The question considered here is which biaxial strain in the (001) plane brings the mean nearest-neighbour distance of BaSrHf2O6 (Fm-3m) to 2.252 Å, to within 0.003 Å. It is answered by calculations in UPET with PET-OMAD-S. Runs were possible at -3, -1.5, 0, +1.5 and +3 % only, and the discussion below is confined to these settings.

The search begins at -3 %, where the result is 2.185 Å. At 0 %, the calculation gives 2.233 Å. This setting was selected because the preceding value was too low and because stretching a crystal usually moves its atoms apart.

A linear estimate based on the last two runs places the target near +1.2 %. The closest setting that can be used is +1.5 %, and there the result is 2.243 Å. From the last two runs, a linear estimate gives about +2.9 %. Of the available settings, +3 % lies closest, and it yields 2.253 Å. The deviation from the target is within the tolerance. The search is accordingly complete after four runs.